Among 10 point defects in crystals that contain boron, we want one whose substitution energy comes to 1.5 eV, within 0.1 eV. Calculations run one candidate at a time with r2SCAN in the unnamed code. For each candidate, the change in volume per atom from earlier calculations is as follows.

| candidate | crystal structure | defect | change in volume (%) |
|---|---|---|---|
| TiB2 | P6/mmm | Zr-doped, cell of 54 atoms | 1.31 |
| B | R-3m | Sn-doped, cell of 48 atoms | 5.36 |
| UReB4 | Cmmm | Hf-doped, cell of 24 atoms | −1.42 |
| TaB2 | P6/mmm | V-doped, cell of 24 atoms | −1.54 |
| Mo3B2 | P4/mbm | Cr-doped, cell of 30 atoms | −1.23 |
| AlB2 | P6/mmm | Ge-doped, cell of 24 atoms | 2.98 |
| FeCo3B4 | Pm | Ga-doped, cell of 32 atoms | 1.73 |
| MoB2 | R-3m | V-doped, cell of 24 atoms | −1.06 |
| ScB2 | P6/mmm | C-doped, cell of 24 atoms | −1.55 |
| RuB2 | Pmmn | P-doped, cell of 24 atoms | 3.75 |

In earlier results for point defects in crystals that contain boron, the ones whose change in volume per atom is larger mostly have a substitution energy that is higher, so the change in volume per atom is a useful guide here.

The search begins with C-doped ScB2. Its substitution energy is 0.5 eV.

That is too low, so a crystal with a larger change in volume per atom is next: Cr-doped Mo3B2, whose change in volume per atom is −1.23 %. It gives 0.0 eV.

With Cr-doped Mo3B2, the result went the wrong way despite the rule of thumb. The change in volume per atom is not the whole story, but we continue. With the result below the target, Zr-doped TiB2 is selected next for its larger change in volume per atom of 1.31 %. This yields 0.7 eV.

Drawing a straight line through the last two points, the target should sit at a change in volume per atom near 4.21 %. The closest remaining candidate is P-doped RuB2 at 3.75 %, which gives 1.5 eV.

That matches the target of 1.5 eV, and the search ends after four runs.